For TiO2 (I4_1/amd), the strain along [110] under uniaxial stress is to be found at which the mean nearest-neighbour distance equals 1.941 Å within 0.001 Å. To this end, a series of calculations is performed in CP2K with PBEsol. Runs were possible at -2, -1, 0, +1 and +2 % only, and the discussion below is confined to these settings.

As a starting point, the calculation at 0 % gives 1.933 Å. At +1 %, the calculation gives 1.937 Å. This setting was selected because the preceding value was too low and because stretching a crystal usually moves its atoms apart. From the last two runs, a linear estimate gives about +2.0 %. Of the available settings, +2 % lies closest, and it yields 1.941 Å. At +2 %, the calculation gives 1.941 Å, which satisfies the target of 1.941 Å. In total, three runs were required.